Calculations with LAK in VASP were run on 16 crystals that contain sulfur, one at a time, to find one whose minimum direct gap reached 3.5 eV within 0.1 eV. Structures used here came from an earlier relaxation with PBE. The mean atomic mass of each candidate was already known:

| candidate | mean atomic mass (u) |
|---|---|
| CdZnS2 (R3m) | 60.48 |
| CdHgSeS (R3m) | 106.01 |
| Ge5Te3SeS (I4mm) | 85.70 |
| CoSbS (P2_13) | 70.92 |
| ZnCd3Hg2Se5S (P3m1) | 102.56 |
| YbZnS2 (R-3m) | 75.64 |
| MgS (P6_3mc) | 28.18 |
| Pb6SeS5 (C2/m) | 123.54 |
| Li2TaNbS6 (R3) | 48.01 |
| ZnCd5Se5S (Pm) | 87.86 |
| Mg3ZnSe2S2 (I4/mmm) | 45.04 |
| Pb6Te3Se2S (C2) | 151.33 |
| NaBiSeS (R3m) | 85.75 |
| AlH3S3 (P2_12_12_1) | 18.03 |
| MgPb4Se4S (I4mm) | 120.10 |
| ZnPb3Se2S2 (I4/mmm) | 113.63 |

The next candidate was chosen using earlier results for crystals that contain sulfur, in which a higher mean atomic mass mostly came with a smaller minimum direct gap.

The search began with Mg3ZnSe2S2. Result: 2.0 eV. Too low, so a crystal with a lower mean atomic mass was taken next: AlH3S3 (mean atomic mass 18.03 u). It gave 3.4 eV. The value fell within the tolerance, so the search ended with this crystal.